Using PET-OMat-S in UPET, candidates from 8 crystals of space group R3m are calculated in turn to find a minimum optical phonon frequency of 86 cm⁻¹, within 3 cm⁻¹.

The candidates, with mean nearest-neighbour distance as known from earlier calculations:

```
candidate    mean nearest-neighbour distance (Å)
Mg2Zn5Te6S                                  2.64
MgCd4SeS4                                   2.55
CoNiSi2Ge2                                  2.38
Sc4AlIn2N7                                  2.24
CuHgTeS                                     2.45
Al3GaSb3As                                  2.61
CuBS2                                       1.97
Mg2Zn5CdTe8                                 2.71
```

In crystals of space group R3m, mean nearest-neighbour distance is a useful guide, since earlier results mostly pair a larger mean nearest-neighbour distance with a lower minimum optical phonon frequency.

The search begins with Mg2Zn5CdTe8, whose minimum optical phonon frequency is 16 cm⁻¹. That is below the target, so the next candidate should have a smaller mean nearest-neighbour distance: Sc4AlIn2N7, whose mean nearest-neighbour distance is 2.24 Å. It gives 67 cm⁻¹. To raise the result, the next crystal has a smaller mean nearest-neighbour distance: CuBS2, at 1.97 Å. Its calculation gives 115 cm⁻¹. Target 86 cm⁻¹ not reached. The rule behind the search and the results to date point to a mean nearest-neighbour distance between 1.97 Å and 2.24 Å. No untried candidate lies there. The closest result came from Sc4AlIn2N7, with 67 cm⁻¹.